At which strain along [100] under uniaxial stress does the minimum direct gap of Tl2BiSbTe4 (C2/m) reach 0.31 eV, within 0.01 eV? Calculations with PBE in GPAW answer this. The available settings are -0.75, 0, +0.75 and +1.5 %. Runs at other settings are not possible.

The first run, at 0 %, gives 0.25 eV.

The result lies below the target, and a single run gives no direction. The run at −0.75 % gives 0.22 eV.

A straight line through the last two runs reaches the target at about +1.50 %. The nearest available setting, +1.5 %, gives 0.31 eV.

This meets the target 0.31 eV within the tolerance. The search ends here, after three runs.